Search over the strain along [100] under uniaxial stress for a target mean nearest-neighbour distance of TiO2 (Pnma)

At which strain along [100] under uniaxial stress does the mean nearest-neighbour distance of TiO2 (Pnma) come to 1.8316 Å, within 0.0004 Å? This is determined with PBEsol in VASP. No settings other than 0, +0.5, +1 and +1.5 % were considered in the runs.

A first run at 0 % gives 1.8261 Å.

So far the value is too low. +1 % is tried next, since stretching a crystal usually moves its atoms apart. It gives 1.8315 Å.

The target is thus met within the tolerance after two runs.